The question is at which share of S replaced by Se the lattice parameter b of WMo3S8 (Imm2) reaches 25.0993 Å, within 0.0700 Å. Calculations with rVV10 in the unnamed code answer it. Runs are available only at 0, 12.5, 50, 75 and 100 %.

Run one is at 100 % and gives 26.2721 Å.

The starting setting was the most extreme one available. Its value exceeded the target. Settings on the far side do not exist, so the search moved the other way. With 50 %, the value is 25.8041 Å.

The last change helped, but not enough. The next setting is 12.5 %. There the value is 25.0992 Å.

No further runs are needed. The tolerance is met.